For HfSiO4 (I4_1/amd), the biaxial strain in the (001) plane is varied until the calculated in-plane stress equals -4.2 GPa within 0.4 GPa. All runs use HSE06 in VASP. Only the following settings can be evaluated: -1, -0.5, +0.5 and +1 %.

At +1 %, the initial run gives 4.0 GPa. The value so far is too high. Since more stretching needs more tensile stress, the next run uses -0.5 %, which gives -2.2 GPa. The linear estimate based on the last two runs is approximately -0.98 %. The closest setting that can be used is -1 %, and it yields -4.5 GPa. The result agrees with the target of -4.2 GPa within the tolerance, so no further runs are needed.